Determination of the biaxial strain in the (001) plane yielding a specified density for CoGe (C2/m)

A density of 8.41 g/cm³, within 0.01 g/cm³, was sought for CoGe (C2/m) by varying the biaxial strain in the (001) plane. All runs were performed with PET-OMat-S in UPET. Calculations can be performed only at the following settings: -2.4, -1.6, -0.8 and 0 %.

The search was begun at 0 %, where 8.16 g/cm³ was obtained. Because stretching a crystal usually lowers its density, a value that is too low indicates on which side the next setting should lie. Accordingly, −1.6 % was tried, with a result of 8.32 g/cm³.

According to a straight line through the two latest results, the target lies at about −2.50 %. At −2.4 %, the nearest possible setting, 8.41 g/cm³ was obtained. The value agrees with the target of 8.41 g/cm³ within the tolerance, and the search was therefore stopped after three runs.